The aim is to find the share of As replaced by P at which K2NaAlAs2 (Ibam) has a lattice parameter b of 15.114 Å, to within 0.020 Å. Calculations were performed with PBE using the unnamed plane-wave code. Results exist for the settings 0, 25, 50, 75 and 100 % only. Intermediate settings were not computed.

A first calculation at 50 % gives 14.919 Å. This is below the target. Since one run does not show which direction to take, a second run is made at 25 %, giving 15.016 Å. The direction was correct, but the target was not yet reached. At 0 %, the result is 15.109 Å. As the result falls within the tolerance, the search is complete.